Finding the share of As replaced by P at which GaAlAs2 (Cm) reaches a target density

The density of GaAlAs2 (Cm) depends on the share of As replaced by P. Using PBEsol in VASP, we search for the setting that brings it to 4.1 g/cm³, within 0.1 g/cm³. The setup permits calculations at 0, 33.3, 66.7, 83.3 and 100 %, and no other values can be chosen.

We begin at 100 % and obtain 3.2 g/cm³. An extreme setting was tried first. Its result falls short of the target, which leaves settings on one side only. Next: 83.3 %, with 3.5 g/cm³.

The direction is correct, yet the step was too small. We proceed to 66.7 % and obtain 3.7 g/cm³. According to a straight line through the last two points, the target lies at roughly 34 %. At 33.3 %, the nearest available setting, the value is 4.1 g/cm³. This result lies within the tolerance of the target, and the search ends here.